**Control of the volume per atom of RhIrO4 (Cmmm) by the pressure**

To find where the volume per atom of RhIrO4 (Cmmm) equals 9.878 Å³ within 0.030 Å³, we vary the pressure and calculate each setting with PBEsol in the unnamed plane-wave code. We compute this quantity only at 0, 4, 8, 12 and 16 GPa.

A first calculation at 0 GPa gives 10.388 Å³. So far the value is too high. The known trend that pressure lowers the volume per atom points toward 8 GPa, and the run there produces 10.107 Å³.

A linear estimate from the last two runs puts the target near 14.5 GPa, so we run at 16 GPa, the closest available setting, and obtain 9.864 Å³. This result lies within the tolerance, and the search ends.

The complete set of runs, in the order we ran them, is as follows.

| pressure (GPa) | volume per atom (Å³) |
|---|---|
| 0 | 10.388 |
| 8 | 10.107 |
| 16 | 9.864 |